Tuning the Fermi velocity of ZrMoN2 (P-6m2) by biaxial strain in the (0001) plane

This run series determines the biaxial strain in the (0001) plane at which the Fermi velocity of ZrMoN2 (P-6m2) reaches 2.32 ×10⁵ m/s, within 0.01 ×10⁵ m/s. Each run is a PBEsol calculation in Quantum ESPRESSO. Calculations are restricted to the settings 0, +0.5, +1 and +1.5 %.

The search starts at 0 %. The result is 2.57 ×10⁵ m/s. With +1 %, the second run gives 2.40 ×10⁵ m/s. It is chosen because the first run, made at the end of the range, gave a value that is too high. Only one side of the range was left to search.

A straight line through the last two runs reaches the target at about +1.47 %. The nearest available setting is +1.5 %. The run at +1.5 % gives 2.32 ×10⁵ m/s. This value lies within the tolerance. The search is complete after three runs.

The table below lists all runs described above, in the order in which they were made.

```
strain (%),mean Fermi velocity (×10⁵ m/s)
0,2.57
1,2.40
1.5,2.32
```